For ZnAu (CsCl type), the biaxial strain in the (001) plane was sought at which the calculated density equals 14.21 g/cm³ within 0.01 g/cm³. All runs used AM05 in SIESTA 5.4.2. Runs are restricted to -2, -1, 0, +1 and +2 %.

Starting at −2 %, the calculation yields 14.24 g/cm³. So far the result is too high, and stretching a crystal usually lowers its density. The search therefore moves to 0 %, where the value is 14.19 g/cm³. Next, −1 % is chosen as the available setting nearest to −0.8 %, where a straight line through the last two results meets the target. It gives 14.21 g/cm³. This lies within the tolerance, so the search ends here.